Among 9 films that contain iodine, the aim is an ionisation energy of 6.42 eV within 0.06 eV. Candidates are calculated one after another with HSEsol in VASP. Geometries come from an earlier relaxation with PBEsol. For each candidate, earlier calculations provide the band gap:

| candidate | crystal structure | film | band gap (eV) |
|---|---|---|---|
| In3Au2I5(001) | – | 12 Å, Au at the surface | 1.7 |
| KNaI2(11-20) | R-3m | 4.7 Å | 4.6 |
| NaI(110) | rock salt | 6.8 Å | 3.9 |
| InI(001) | – | 12 Å, In at the surface | 2.0 |
| In3Tl2I5(001) | – | 12 Å, Tl at the surface | 2.0 |
| Li3ICl2(110) | I4/mmm | 13.7 Å | 5.6 |
| K2In3I5(001) | – | 12 Å, K at the surface | 2.6 |
| LuCuIN(11-20) | P3m1 | 3.7 Å | 2.8 |
| Na4H2ICl(11-20) | – | 7 Å, I at the surface | 4.3 |

For films that contain iodine, earlier results point to a trend: a larger band gap mostly comes with a higher ionisation energy. The choice of candidates follows it. First comes In3Au2I5(001), whose ionisation energy comes out as 6.00 eV. Since the result is too low, the next candidate has a larger band gap. LuCuIN(11-20), with 2.8 eV, gives 5.00 eV. For LuCuIN(11-20), the value moved the wrong way despite the band gap, which shows that the band gap does not decide everything. The search continues from here. The next candidate, Li3ICl2(110), has a larger band gap (5.6 eV), as the last result was too low. It gives 6.91 eV. Next is KNaI2(11-20), with a band gap of 4.6 eV, closest among the remaining candidates to the estimate of 4.9 eV from a straight line through the last two results. It gives 6.39 eV. That is close enough to 6.42 eV, so the search stops after four runs.